This example shows how to search for the thickness of a film with (0001) faces that brings the band gap of GeO2 (P3_221) to 2.963 eV, within 0.080 eV. Each run is an RPBE calculation in VASP. Note for beginners: the structures were not relaxed with the same method. That step was done beforehand with r2SCAN. Runs are possible at 5.7, 7.6, 9.5 and 11.4 Å, and at no other settings in between or beyond these.

The first run, at 11.4 Å, gives 3.782 eV.

Our first run sat at one end of the range of settings, and the value it gave was too high. The only way forward is towards the other end, so we try 7.6 Å next and obtain 2.963 eV. This is near enough to 2.963 eV, so we stop after two runs.